**Screening crystals with the wurtzite structure for a target bulk modulus**

We sought which of 11 crystals with the wurtzite structure has a bulk modulus of 75.5 GPa, within 5.0 GPa, calculating the bulk modulus one candidate at a time with AM05 in VASP 6.6.1.

The following table collects the mean nearest-neighbour distances of the candidates, which are known from earlier calculations.

| candidate | mean nearest-neighbour distance (Å) |
|---|---|
| AlN | 1.891 |
| GaSb | 2.649 |
| GaP | 2.353 |
| GaN | 1.944 |
| InAs | 2.640 |
| InN | 2.158 |
| MgS | 2.452 |
| AlSb | 2.673 |
| ZnS | 2.326 |
| SiGe | 2.394 |
| CdS | 2.533 |

Among crystals with the wurtzite structure, a larger mean nearest-neighbour distance has mostly gone with a lower bulk modulus in earlier results, and the choice of candidates is guided by this. Calculated first, AlN has a bulk modulus of 201.8 GPa. Being too high, this led us to a candidate with a larger mean nearest-neighbour distance, namely CdS (2.533 Å), for which the calculation gives 58.8 GPa. On a linear estimate, the target should be met at a mean nearest-neighbour distance near 2.458 Å. MgS, with a mean nearest-neighbour distance of 2.452 Å, is the nearest of the remaining crystals and gives 56.4 GPa. The value for MgS departs further from the target, against the expected trend, so the mean nearest-neighbour distance is evidently not the only factor. With the result below the target, we turned to GaP, whose mean nearest-neighbour distance of 2.353 Å is smaller, and found 82.9 GPa. A linear estimate from the last two results places the target near a mean nearest-neighbour distance of 2.381 Å. The closest remaining candidate is SiGe, with 2.394 Å. It gives 79.9 GPa. This crystal is therefore the one that was looked for, and the search ends after five runs.